This section locates the thickness of a film with (11-20) faces at which the calculated mean nearest-neighbour distance of HfTaN2 (P-6m2) equals 2.12 Å, within 0.01 Å. All runs use PBE in VASP 6.6.1. Runs can be carried out only at 4.6, 6.1, 7.6 and 9.1 Å, with no intermediate settings.

We start at 9.1 Å and obtain 2.14 Å. The first run used a setting at one end of the available range and gave a value above the target, so only settings on one side remain. The next run, at 7.6 Å, gives 2.12 Å. This value falls inside the tolerance, which concludes the search.